Searching crystals of four elements for a target longitudinal speed of sound

We look among 11 crystals of four elements for one with a longitudinal speed of sound of 6.8 km/s, to within 0.1 km/s. Each candidate is calculated separately with PET-OMAD-S in UPET. We already have the mean atomic mass for all candidates, as listed here.

\begin{tabular}{lrr}
\hline
candidate & structure & mean atomic mass (u) \\
\hline
Zn5TeSe3S & Imm2 & 72 \\
In2CoAg3O6 & C2/m & 59 \\
Sc2GaIn2N5 & R-3m & 46 \\
YSc3AlN5 & Cm & 32 \\
NaMg2AlTe4 & I-42m & 76 \\
AlGaSbP & Cm & 62 \\
MgCd2Hg3S6 & Cm & 87 \\
Hf2TiCN2 & P3m1 & 74 \\
Ti2VMoN2 & Imm2 & 45 \\
GaIn3Cd2O8 & R-3m & 55 \\
MgZn2TeSe2 & P3m1 & 73 \\
\hline
\end{tabular}

Among crystals of four elements, a higher mean atomic mass has mostly gone with a lower longitudinal speed of sound in earlier results, and this guides which candidate to try next.

The first candidate is Hf2TiCN2, and its longitudinal speed of sound comes out at 6.5 km/s. Too low. We move to a crystal with a lower mean atomic mass, namely Zn5TeSe3S (72 u), which gives 4.3 km/s. With Zn5TeSe3S, the value moved further from the target, which the rule of thumb did not predict. Mean atomic mass alone is not enough, so we keep searching. To bring the value up toward the target, we try a lower mean atomic mass. Sc2GaIn2N5, at 46 u, gives 6.8 km/s. That result is within the tolerance, so this crystal is the one sought.